Sought is the one among 8 crystals of space group P-43m whose elastic constant C44 equals 54 GPa within 1 GPa. Each candidate is calculated in turn with PET-OMat-S+D3(BJ) using UPET. Listed below is the volume per atom for each candidate, as found in earlier calculations.

```
candidate  volume per atom (Å³)
Hg4Te3Se                  33.76
Zn4Te3Se                  26.79
Zn4TeSe3                  24.03
Mg4Te3Se                  31.07
Cd4Te3Se                  33.16
Mg3PbSe4                  28.98
Mg3HgSe4                  26.71
Al4As3P                   22.10
```

Earlier results for crystals of space group P-43m show that those with a larger volume per atom mostly have a lower elastic constant C44. This guides the choice of candidates. For Mg3HgSe4, the first candidate, the result is 20 GPa. For Al4As3P, chosen for its smaller volume per atom of 22.10 Å³ after a result that was too low, the calculation gives 54 GPa. Since the result falls within the tolerance of the target, this crystal is the answer and the search ends.